We look for the strain along [001] under uniaxial stress that brings the mean nearest-neighbour distance of ReMoO6 (P4mm) to 1.8355 Å, allowing a deviation of 0.0020 Å. The runs are PBEsol calculations carried out in VASP 6.6.1. Calculations are available only at -1, 0, +1 and +2 %, so the answer has to be chosen from among these settings.

A first calculation at +2 % yields 1.8305 Å. We started at one end of the available settings, and the value there is too low. Only the settings on the opposite side can help, so the next run uses 0 % and yields 1.8430 Å.

Drawing a straight line through the last two results, we expect the target near +1.2 %. We therefore run at +1 %, the closest available setting, and obtain 1.8367 Å. With this result inside the tolerance, the search is finished.

Taken together, the runs described so far are these, listed in the order in which they were performed:

```
strain (%)  mean nearest-neighbour distance (Å)
2                                        1.8305
0                                        1.8430
1                                        1.8367
```